**Search over biaxial strain in the (001) plane for a target density in BN (zinc blende)**

At which biaxial strain in the (001) plane does the density of BN (zinc blende) come to 3.351 g/cm³, within 0.010 g/cm³? Calculations with PBE in VASP 6.6.1 give the answer. Keep in mind that runs exist for -2, -1, 0, +1 and +2 % only.

At 0 %, the first run gives 3.459 g/cm³.

The value so far is too high. Since stretching a crystal usually lowers its density, the next run moves to +2 %, which gives 3.354 g/cm³. With this result the target of 3.351 g/cm³ is met, and the search ends.